**Finding a target Debye temperature among crystals of three elements**

My aim was to find a crystal among 8 crystals of three elements with a Debye temperature of 515.6 K, allowing a deviation of 10.0 K. Each candidate was calculated separately with PET-OMat-S in UPET 0.3.1. The following table shows the volume per atom of the candidates, as known from earlier calculations.

| candidate | structure | volume per atom (Å³) |
|---|---|---|
| Zr2V3Zn | R-3m | 16.66 |
| Sc2Al3Ni | P-3m1 | 16.79 |
| MnFeCo2 | Pmmm | 10.55 |
| Li2VS2 | P-4m2 | 18.37 |
| Sn3TeSe2 | P-3m1 | 29.37 |
| HfTa3C4 | P4/mmm | 11.51 |
| Hf4CN3 | C2/m | 11.90 |
| NbVN | P3m1 | 12.33 |

My choice was guided by a trend in earlier results for crystals of three elements: those with a larger volume per atom mostly have a lower Debye temperature.

I began the search with Zr2V3Zn and obtained 276.5 K. This was too low, so I chose a crystal with a smaller volume per atom next: MnFeCo2, whose volume per atom is 10.55 Å³. It gave 521.2 K. I took this crystal as the answer, having made two runs.